Among 9 point defects in crystals that contain indium, a change in volume per atom of 1.3 %, within 0.1 %, is sought. Each candidate is calculated in turn with GFN1-xTB in tblite.

The distance to the site's neighbours of each candidate, known from earlier calculations, is listed below.

```json
[
  {"candidate": "Al2In2AsP3", "crystal structure": "Pm", "defect": "Se-doped, cell of 32 atoms", "mean distance to neighbours (Å)": 2.64},
  {"candidate": "Ga5InAs5P", "crystal structure": "P3m1", "defect": "S-doped, cell of 36 atoms", "mean distance to neighbours (Å)": 2.48},
  {"candidate": "Ga3InP4", "crystal structure": "R3m", "defect": "Se-doped, cell of 32 atoms", "mean distance to neighbours (Å)": 2.57},
  {"candidate": "Ga2InAs3", "crystal structure": "Imm2", "defect": "Si-doped, cell of 30 atoms", "mean distance to neighbours (Å)": 2.49},
  {"candidate": "AlGa2InAs4", "crystal structure": "P3m1", "defect": "25% Sn", "mean distance to neighbours (Å)": 2.65},
  {"candidate": "In3AsP2", "crystal structure": "Pmm2", "defect": "Sb-doped, cell of 24 atoms", "mean distance to neighbours (Å)": 2.78},
  {"candidate": "InAs", "crystal structure": "I-4m2", "defect": "25% S, −1% biaxial strain in the (001) plane", "mean distance to neighbours (Å)": 2.61},
  {"candidate": "In5AsP4", "crystal structure": "I-4m2", "defect": "20% Cd", "mean distance to neighbours (Å)": 2.68},
  {"candidate": "Ga3In2As5", "crystal structure": "R3m", "defect": "Pb-doped, cell of 30 atoms", "mean distance to neighbours (Å)": 2.74}
]
```

The choice is guided by earlier results for point defects in crystals that contain indium: a larger distance to the site's neighbours usually comes with a larger change in volume per atom.

S-doped Ga5InAs5P is calculated first and gives 0.7 %. The value falls short of the target, so the next candidate has a larger distance to the site's neighbours. InAs with 25% S, at 2.61 Å, gives 1.3 %. This is within the tolerance, and the search stops at this crystal after two runs.